To find a mean nearest-neighbour distance of 2.6039 Å, within 0.0100 Å, among 10 crystals that contain zirconium, we calculate the mean nearest-neighbour distance of single candidates in turn, with r2SCAN in the unnamed code. For every candidate the mean atomic mass is known beforehand, and we list it below.

| candidate | structure | mean atomic mass (u) |
|---|---|---|
| SrZrO3 | cubic perovskite | 45.37 |
| ZrPbBi2O6 | Pmm2 | 81.24 |
| ZrO2 | P2_1/c | 41.07 |
| Ba2SrZr3O9 | Cmmm | 52.00 |
| Zr3Ni3Sb4 | I-43d | 93.68 |
| Zr3SnO8 | Immm | 43.36 |
| ZrTiW2N4 | I-4m2 | 70.35 |
| Zr3HfO8 | Amm2 | 48.35 |
| Zr5C2N3 | P-6m2 | 52.22 |
| ZrO2 | Pbcn | 41.07 |

We let earlier results for crystals that contain zirconium guide the choice. In those, a higher mean atomic mass mostly came with a larger mean nearest-neighbour distance.

Our first candidate, Zr3SnO8, has a mean nearest-neighbour distance of 2.0812 Å. The result is below the target. We therefore try Zr3Ni3Sb4, with a higher mean atomic mass of 93.68 u, and obtain 2.6084 Å. The search is finished, since this crystal comes close enough to 2.6039 Å. It took two runs.